## Finding a crystal with a chosen ionisation energy among films that contain germanium

Which of 10 films that contain germanium has an ionisation energy of 8.87 eV, within 0.20 eV? To find out, I calculated the ionisation energy with HSE06@PBE in GPAW 26.7.0 for one candidate after another. All structures come from an earlier relaxation with PBE, and I used them as they were. The table below lists the band gap of each candidate, taken from earlier calculations.

| candidate | crystal structure | film | band gap (eV) |
|---|---|---|---|
| Si3GeO8(010) | Cmmm | 9.1 Å | 4.0 |
| Ag2GeS3(010) | Cmc2_1 | 10.6 Å | 2.0 |
| Ge3N4(0001) | – | 8 Å, N at the surface | 1.9 |
| K2Au2GeSe4(010) | – | 10 Å, Se at the surface | 2.3 |
| Si4Ge(001) | C2/m | 8.3 Å, H-capped | 2.2 |
| Si2Ge3Sn(100) | Pmn2_1 | 8.2 Å, H-capped | 1.9 |
| HfGeO4(100) | Cmmm | 9.9 Å | 2.2 |
| MgGeP2(110) | I-42d | 4.1 Å | 2.1 |
| Ge3TeSeS(010) | Cm | 6.0 Å | 1.1 |
| Si3Ge(010) | Imm2 | 19.3 Å, H-capped | 1.0 |

I chose candidates using a trend from earlier results for films that contain germanium. Within this group, a larger band gap is mostly accompanied by a higher ionisation energy.

I calculated Si4Ge(001) first. The result was 5.44 eV. The result was below the target, so the next run was Si3GeO8(010), with its larger band gap of 4.0 eV. It gave 8.93 eV. This crystal is the one I was looking for, so the search ends here.